We search for the strain along [110] under uniaxial stress that brings the density of BeSe (zinc blende) to 4.409 g/cm³. The tolerance is 0.005 g/cm³. All runs use LDA in GPAW. The runs are limited to -2, -1, 0, +1 and +2 %.

We start at 0 %. The result is 4.433 g/cm³. So far the result is too high. Since stretching a crystal usually lowers its density, the next run uses +2 %. The result is 4.384 g/cm³. A straight line through the last two runs reaches the target at about +1.0 %. The nearest available setting is +1 %. It gives 4.408 g/cm³. That is within the tolerance. The search ends at +1 %, with 4.408 g/cm³, after three runs.